Calculations with PBE in VASP 6.6.1 are used to find the biaxial strain in the (001) plane at which ZrO2 (P4_2/nmc) has a volume per atom of 12.13 Å³, to within 0.05 Å³. No settings other than -3, -1.5, 0, +1.5 and +3 % were considered in the runs.

The search is started at 0 %, which gives 11.55 Å³. So far the value is too low. +3 % is tried next, since stretching a crystal usually gives it more volume. It gives 12.13 Å³. The target is thus met within the tolerance after two runs.